Search for a target Debye temperature among crystals of space group I4/mcm

The aim is to find which of 12 crystals of space group I4/mcm has a Debye temperature of 223.76 K, within 10.00 K. The Debye temperature is calculated for one candidate at a time with PBEsol in the unnamed plane-wave code.

The mean nearest-neighbour distance of each candidate, known from earlier calculations, is listed in the following table.

```
candidate  mean nearest-neighbour distance (Å)
Nb2Ni                                     2.55
Al5Co                                     2.49
CsInS2                                    2.74
Na2Zn                                     2.93
Th2GaH4                                   2.20
Th2Pd                                     3.03
InTlTe2                                   3.01
Ta2Co                                     2.54
In2Ir                                     2.77
CuIr2                                     2.39
VMo4Si2Ge                                 2.51
Ta2Pt                                     2.67
```

In selecting candidates, use was made of the observation that crystals of space group I4/mcm with a larger mean nearest-neighbour distance mostly have a lower Debye temperature, according to earlier results.

The first candidate is Th2Pd, with a calculated Debye temperature of 158.87 K.

The result lies below the target, so Na2Zn, whose mean nearest-neighbour distance is smaller at 2.93 Å, is calculated next. It yields 228.51 K.

This crystal is therefore the one sought.